**Finding the strain along [001] under uniaxial stress that gives GeSnSb2Te5 (Cm) the wanted density**

Here the target is a density of 5.94 g/cm³ for GeSnSb2Te5 (Cm), within 0.01 g/cm³, and the quantity we vary is the strain along [001] under uniaxial stress. Calculations are done with r2SCAN in VASP. Keep in mind that calculations are available only at -1, 0, +1 and +2 %, so the answer has to be one of these settings.

The calculation at -1 % comes out at 6.04 g/cm³.

So far the result is too high. Recall that stretching a crystal usually lowers its density. Following that, we try +1 % next and obtain 5.94 g/cm³. The result lies within the tolerance, and we are done.